## Locating the share of Se replaced by S that yields a desired density for GaAgHg2Se4 (I-42m)

The aim is a density of 6.15 g/cm³ (tolerance 0.03 g/cm³) for GaAgHg2Se4 (I-42m), to be reached by varying the share of Se replaced by S. Calculations use HSE06 in VASP. No setting other than 0, 25, 50, 75 and 100 % can be sampled.

At 50 %, the initial calculation yields 6.51 g/cm³. With the result above the target and only one point available, a run at 75 % tests the direction. It returns 6.34 g/cm³. The change was in the right direction but too small. Moving further, to 100 %, yields 6.15 g/cm³. This value falls inside the tolerance, which concludes the search.